# Biaxial strain in the (001) plane needed to reach a target in-plane stress in SrTiO3 (cubic perovskite)

Using rigid-ion Morse in LAMMPS, we determine at which biaxial strain in the (001) plane the in-plane stress of SrTiO3 (cubic perovskite) comes to -2.117 GPa, within 0.400 GPa. Keep in mind that runs exist only for -1.6, -0.8, +0.8 and +1.6 %, so the answer must be one of these settings.

A first calculation at +0.8 % yields 1.973 GPa. The value so far is too high. Since more stretching needs more tensile stress, the next setting to try is -1.6 %, which gives -4.444 GPa. A linear estimate from the last two results puts the target near -0.73 %. We run the closest available setting, -0.8 %, and obtain -2.134 GPa. Since this lies within the tolerance, the search is finished.